This search looks for the strain along [11-20] under uniaxial stress that gives Co3IrSi3Ge (R3) a density of 9.059 g/cm³, to within 0.005 g/cm³. Each run is a SevenNet-0 calculation in SevenNet 0.13.0. The possible settings are 0, +1, +2 and +3 %. Values between them were not calculated.

The first run, at +2 %, gives 9.026 g/cm³. The last result was too low. In general, stretching a crystal usually lowers its density. This led to 0 % as the next setting, with a result of 9.085 g/cm³. The last two runs define a straight line. It meets the target at about +0.9 %. The next run is at +1 %, the nearest setting. The result is 9.057 g/cm³. This is close enough to the target. The search took three runs in all.

All runs are given in the following table. They appear in the order in which they were made.

<table>
<tr><th>strain (%)</th><th>density (g/cm³)</th></tr>
<tr><td>2</td><td>9.026</td></tr>
<tr><td>0</td><td>9.085</td></tr>
<tr><td>1</td><td>9.057</td></tr>
</table>